Finding the biaxial strain in the (100) plane that gives GeS (Pnma) the wanted strain normal to the plane

Calculations with VASP at the rev-vdW-DF2 level are employed to determine the biaxial strain in the (100) plane at which the strain normal to the plane of GeS (Pnma) equals 0.865 % within 0.100 %. Because runs can be performed only at -2.4, -1.2, +1.2 and +2.4 %, the discussion that follows is confined to these settings.

The opening run is made at +1.2 % and returns -0.506 %.

The result so far was too low, and since a crystal that is stretched in a plane usually gets thinner across it, the next run used -2.4 %, which gave 0.802 %.

As this result falls within the tolerance around the target of 0.865 %, the search stopped at this point.